Here's a search for the biaxial strain in the (0001) plane at which MnCoGe (P6_3/mmc) has a volume per atom of 11.924 Å³ (tolerance 0.030 Å³). All runs are PBEsol, done in Quantum ESPRESSO. Runs are limited to -2, -1, 0, +1 and +2 %, and no other settings are available.

The first setting tried is 0 %, which gives 11.748 Å³. The current value is too low, and stretching a crystal usually gives it more volume. That makes +1 % the sensible next step. It gave 11.924 Å³. Good enough, as it's inside the tolerance, and the search ends there.